I have 9 crystals that contain thallium to choose from, and I want one with a band gap of 7.124 eV within 0.300 eV. I compute the band gap for one candidate at a time, with G0W0@PBEsol in VASP 6.6.1. For the structures I used geometries previously relaxed with PBE. For every candidate I already have the mean atomic mass, given in this table.

| candidate | structure | mean atomic mass (u) |
|---|---|---|
| KTiTlF6 | P3m1 | 45.0 |
| YTlS2 | R-3m | 89.4 |
| TlBiS2 | R-3m | 119.4 |
| ScTlS2 | P6_3/mmc | 78.4 |
| Sr2TlAsI2 | P-6m2 | 118.1 |
| NbTlC2 | P6_3mc | 80.3 |
| TaTl3Se4 | I-43m | 138.7 |
| TiTl2F6 | P-3m1 | 63.4 |
| TlAuSnF6 | P3m1 | 70.4 |

To choose the next candidate, I relied on earlier results for crystals that contain thallium: in these, a higher mean atomic mass mostly comes with a smaller band gap.

First I calculated Sr2TlAsI2, and the band gap is 0.878 eV. The value is too low. So the next pick is KTiTlF6, whose mean atomic mass is lower, at 45.0 u. It gives 7.521 eV. Since the result is too high, I moved to TiTl2F6, whose mean atomic mass is higher at 63.4 u. The result is 7.276 eV. With this result, I have found the crystal I was looking for, after three runs.